## The width of the top valence band of C (diamond) as a function of pressure, with a search for a target value

For C (diamond), I want the pressure that puts the width of the top valence band at 8.39 eV, within 0.02 eV. The runs use PBE in the unnamed plane-wave code. I could only run the calculations at -2, -1, 0, 0.9, 2.1, 4.5, 9, 15, 22.5 and 30 GPa.

The run at 0 GPa comes first and gives 8.29 eV. That is too low, and from one run I cannot tell which way to go, so I make a second run at 15 GPa. It gives 8.58 eV.

A straight line through the last two runs reaches the target at about 5.17 GPa. The nearest available setting is 4.5 GPa, which gives 8.38 eV. That is close enough to the target of 8.39 eV, and the search ends here.